The task is to determine the pressure that brings the density of CaHfAl2O6 (R32) to 6.38 g/cm³ within 0.02 g/cm³. All runs use PBEsol in VASP 6.6.1. Calculations can be carried out for 0, 3, 6, 9 and 12 GPa only, and at no other setting.

The search starts at 0 GPa, which gives 6.28 g/cm³.

Status: too low. Because pressure raises the density, the search moves to 3 GPa, which yields 6.37 g/cm³.

This is within tolerance of the target, and the search ends.